Using UPET with PET-MAD-S 1.6, we determined which pressure brings the lattice parameter a of ScBO3 (R-3c) to 4.736 Å, allowing a deviation of 0.002 Å. Runs are available at 0, 1.5, 3 and 4.5 GPa and at no other settings.

Starting at 0 GPa, we obtain 4.759 Å. The current value is too high. As pressure usually shortens the lattice parameters, the appropriate next setting is 3 GPa, and this yields 4.741 Å. From the last two runs, a linear estimate puts the target at approximately 3.8 GPa. At 4.5 GPa, the closest available setting, the value is 4.732 Å. The search ends without a setting inside the tolerance. The results for 3 GPa and 4.5 GPa, which are neighbours in the list of available settings, bracket the target of 4.736 Å. The nearer result is that for 4.5 GPa, namely 4.732 Å, and a straight line between the two would meet the target at about 3.8 GPa.